# Screening crystals that contain arsenic for a wanted density

Question: which of 9 crystals that contain arsenic has a density of 4.09 g/cm³, within 0.06 g/cm³? The density is calculated for one candidate at a time, with PET-OMAD-S in UPET.

Candidates with their known mean atomic mass:

```
candidate            mean atomic mass (u)
Ga3InAs3P (Pmm2)                    72.47
GaIn2AsN2 (Imm2)                    67.05
ZnInAsTe (R3m)                      95.68
Ga3Sb2As (I-4m2)                    87.94
AlGa2As3 (Cmc2_1)                   65.20
Al2InAs2P (I-4m2)                   58.27
In3B3Sb5As (P3m1)                   88.38
Li4Mg4Bi3As (P-43m)                 68.90
In6SbAsP4 (C222)                    84.12
```

Choice of candidate uses a trend from earlier results: among crystals that contain arsenic, those with a higher mean atomic mass mostly have a higher density.

Beginning with AlGa2As3 gives 4.75 g/cm³. To bring the value down, Al2InAs2P is chosen (mean atomic mass 58.27 u, lower). Result: 4.10 g/cm³. Match found. The search ends with this crystal.